Problem: find a crystal among 9 arsenic-doped crystals that contain phosphorus with a change in volume per atom of 0.4 %, within 0.1 %. Method: calculate the change in volume per atom with LDA in CP2K, candidate by candidate. The table below lists the distance to the site's neighbours of every candidate, taken from earlier calculations.

| candidate | crystal structure | defect | mean distance to neighbours (Å) |
|---|---|---|---|
| P | Cmce | As-doped, cell of 24 atoms | 2.36 |
| Ga3In2P5 | Imm2 | As-doped, cell of 30 atoms | 2.44 |
| AlGa4P5 | R3m | As-doped, cell of 30 atoms | 2.41 |
| GaP | zinc blende | As-doped, cell of 32 atoms | 2.41 |
| Na4HgP2 | R-3m | As-doped, cell of 28 atoms | 2.46 |
| CaCd2P2 | P-3m1 | As-doped, cell of 30 atoms | 2.80 |
| Ga3P2N | P3m1 | As-doped, cell of 24 atoms | 2.42 |
| AlGa2Sb2P | P3m1 | As-doped, cell of 24 atoms | 2.45 |
| GaAlP2 | R3m | As-doped, +4.5% biaxial strain in the (0001) plane, cell of 28 atoms | 2.48 |

Earlier results for arsenic-doped crystals that contain phosphorus show that those with a larger distance to the site's neighbours mostly have a smaller change in volume per atom. This guides the choice. We begin with As-doped GaP. Its change in volume per atom comes out as 0.7 %. To bring the value down, we pick a crystal whose distance to the site's neighbours is larger: As-doped Ga3In2P5, at 2.44 Å. The result is 0.8 %. With As-doped Ga3In2P5, the value moved away from the target instead of towards it. This shows that the distance to the site's neighbours does not settle the matter alone, and the search continues. To bring the value down, we pick a crystal whose distance to the site's neighbours is larger: As-doped Na4HgP2, at 2.46 Å. The result is 0.7 %. Since the value is too high, we choose As-doped GaAlP2, whose distance to the site's neighbours is larger, at 2.48 Å. Its result is 0.4 %. Since this result lies within the tolerance, this crystal is the one sought.